### Search for a wanted effective electron mass among crystals of space group P6_3/mmc

Among 8 crystals of space group P6_3/mmc, the task is to find one with an effective electron mass of 0.21 mₑ, within 0.01 mₑ. The effective electron mass is calculated with PBEsol in FLEUR MaX-R8.1, one candidate at a time. The structures used here come from an earlier relaxation with r2SCAN.

The following table gives the band gap of the candidates, based on earlier calculations.

```
candidate,band gap (eV)
BaPtS3,0.6
Li3Sb,0.5
Zn2AlInO5,1.6
AlInO3,2.3
LiScO2,3.7
K3Sb,0.4
YInCd2O5,1.0
Na3Sb,0.4
```

In earlier results for crystals of space group P6_3/mmc, the band gap and the effective electron mass mostly rise together, so that a larger band gap tends to mean a larger effective electron mass. The candidates are picked with this in mind.

The first candidate is LiScO2, and its effective electron mass comes out at 0.56 mₑ. That is too high. A candidate with a smaller band gap is needed, so YInCd2O5 (1.0 eV) comes next and gives 0.21 mₑ. This is the crystal the search was looking for.